For Zr2PtS6 (P-31m), the biaxial strain in the (0001) plane is sought that gives an onset of strong absorption of 1.682 eV to within 0.005 eV. Each setting is evaluated with r2SCAN+D3(BJ) in VASP. Calculations are available only at -1, 0, +1 and +2 %, so the question can be answered only for these settings.

The search begins at 0 %, where the result is 1.718 eV. The value is too high. Since one run alone does not indicate the direction, a second calculation follows at +1 %, yielding 1.752 eV. Drawing a straight line through the two most recent results puts the target near -1.1 %. The closest setting that can be used, -1 %, yields 1.681 eV. In total three runs were needed, as this result falls within the tolerance.